The task is to find, among 13 films that contain nitrogen, one whose minimum direct gap is 1.75 eV within 0.09 eV. Candidates are calculated one by one with PBEsol, using Quantum ESPRESSO. Each candidate has a mean nearest-neighbour distance known from earlier calculations. These values appear in the following table.

```
candidate           crystal structure                    film  mean nearest-neighbour distance (Å)
Ti2N2O(010)                    Cmc2_1                  12.0 Å                               1.8181
La2Si3N4O3(100)               P-42_1m                   3.9 Å                               1.7982
Sc3AlN4(11-20)                   R-3m                   6.2 Å                               2.0001
AlGa2N3(11-20)                   P3m1                   7.9 Å                               1.8727
SrZnNF(100)                    P4/nmm                   7.3 Å                               2.1544
Ba3GaN3(0001)                       –  8 Å, Ga at the surface                               2.2332
MgSiN2(100)                    Pna2_1                   7.9 Å                               1.7656
HfNbNO3(100)                     P2_1                   9.9 Å                               1.9790
Y2Al5In3N10(11-20)                  –   8 Å, Y at the surface                               1.9365
ScAlInN3(11-20)                  P3m1                   9.4 Å                               2.0525
Ga2AsN(11-20)                     R3m                   5.4 Å                               2.0427
AlBN2(11-20)                     P3m1                  10.0 Å                               1.5983
ZnGeN2(010)                    P2_1/c                  15.9 Å                               1.8733
```

For films that contain nitrogen, earlier results link a larger mean nearest-neighbour distance to a smaller minimum direct gap in most cases. The choice of the next candidate follows this rule.

A first calculation, for Sc3AlN4(11-20), yields a minimum direct gap of 1.39 eV.

Being too low, the value points to a smaller mean nearest-neighbour distance. Accordingly, ZnGeN2(010) (1.8733 Å) is calculated next, giving 1.53 eV.

A linear estimate from the two latest results places the target near a mean nearest-neighbour distance of 1.6740 Å. Among the remaining candidates, AlBN2(11-20) (1.5983 Å) is closest, and its result is 2.66 eV.

Drawing a straight line through the last two points, one expects the target at a mean nearest-neighbour distance of roughly 1.8198 Å. The nearest remaining crystal is Ti2N2O(010), with 1.8181 Å, which yields 2.06 eV.

The result lies above the target. The next candidate therefore has a larger mean nearest-neighbour distance, namely AlGa2N3(11-20) at 1.8727 Å, and gives 1.78 eV.

This crystal is the one sought, and the search ends after five runs.